Our goal is an electron affinity of 2.89 eV, within 0.10 eV, among 10 films with (110) faces. We run r2SCAN+D4 in VASP 6.6.1 on one candidate at a time. The crystal structures had been relaxed with PBEsol before these calculations. From earlier calculations we already know the band gap of every candidate. The values are collected here:

| candidate | crystal structure | film | band gap (eV) |
|---|---|---|---|
| SrTe(110) | rock salt | 18.7 Å | 1.772 |
| SiC(110) | zinc blende | 9.3 Å, H-capped | 2.406 |
| CdTe(110) | zinc blende | 13.9 Å | 1.732 |
| In2SbAs(110) | – | 9 Å, Sb at the surface | 0.915 |
| RbI(110) | CsCl type | 18.5 Å | 3.987 |
| HgTe(110) | zinc blende | 13.8 Å | 0.521 |
| InAs(110) | – | 9 Å, As at the surface | 1.193 |
| In2AsN(110) | – | 9 Å, N at the surface | 0.161 |
| LiTeH(110) | Pmc2_1 | 3.7 Å | 3.670 |
| In2AsP(110) | – | 9 Å, P at the surface | 1.244 |

The choice is guided by what earlier results show for films with (110) faces: where the band gap is larger, the electron affinity is mostly smaller.

The first candidate is In2AsN(110), and its electron affinity comes out as 4.77 eV. Since the result is too high, the next candidate should have a larger band gap. We take SiC(110) (2.406 eV) and get 2.90 eV. This crystal meets the target of 2.89 eV within the tolerance, so we stop after two runs.